### Finding the thickness of a film with (001) faces that gives ZnSiO3 (C2/m) the wanted ionisation energy

To find out at which thickness of a film with (001) faces the ionisation energy of ZnSiO3 (C2/m) equals 7.714 eV within 0.001 eV, a series of WC runs was made in SIESTA 5.4.2. Before these calculations, all structures had been relaxed with PBEsol. Runs exist for 5.5, 11, 16.6 and 22.1 Å and for no other settings.

The search begins at 5.5 Å, with a result of 7.075 eV.

At the end of the range, the first run gave a value that is too low. That leaves settings on one side only. Next is 11 Å, which gives 7.694 eV.

The direction was right, the distance not yet. The next run, at 16.6 Å, gives 7.712 eV.

That moved toward the target but fell short, so we continue to 22.1 Å and get 7.714 eV.

Done: 22.1 Å gives 7.714 eV, which meets the target of 7.714 eV. In all, the search needed four runs.